**Going through crystals that contain tin to match a maximum zone-centre phonon frequency without LO shift**

The goal is to find, among 10 crystals that contain tin, one with a maximum zone-centre phonon frequency without LO shift of 604.15 cm⁻¹ to within 20.00 cm⁻¹. We compute the maximum zone-centre phonon frequency without LO shift candidate by candidate, using SevenNet-0 in SevenNet.

From earlier calculations we already know the volume per atom of each candidate:

```
candidate    structure  volume per atom (Å³)
Sr2ZrSnO6         I4/m                 14.08
BaAl2SnO6       P4/mmm                 11.23
CoNiPd4Sn2        Pmmm                 15.43
Cd2SnSe3         P-3m1                 25.10
Ge2Sn4Te5Se       P3m1                 30.80
HfSi2SnO8         Immm                 10.24
Ge3Sn3N8          R-3m                 11.97
Ge2Sn2Pb3C3        R3m                 22.30
KLaSn2O6        P4/mmm                 13.85
ZrGe2SnO8         Cmmm                 11.32
```

Because earlier results for crystals that contain tin show a larger volume per atom mostly paired with a lower maximum zone-centre phonon frequency without LO shift, the volume per atom guides which candidate to try.

The search opens with Ge2Sn4Te5Se, with a maximum zone-centre phonon frequency without LO shift of 162.26 cm⁻¹. The result lies below the target. The next candidate therefore has a smaller volume per atom, namely Ge2Sn2Pb3C3 at 22.30 Å³, and gives 615.39 cm⁻¹. That matches 604.15 cm⁻¹, so the search ends here after two runs.